Using SevenNet-l3i5 in SevenNet 0.13.0, we search for the strain along [010] under uniaxial stress at which the density of Ga2In2Te3Se (Fmm2) equals 5.583 g/cm³, give or take 0.006 g/cm³. Since calculations could be done at 0, +1.5, +3 and +4.5 % only, the question must be answered among these values.

A first calculation at 0 % yields 5.624 g/cm³. The value so far is too high. Since stretching a crystal usually lowers its density, the next setting to try is +1.5 %, which gives 5.582 g/cm³. This lies within the tolerance, so 5.583 g/cm³ counts as reached after two runs in total.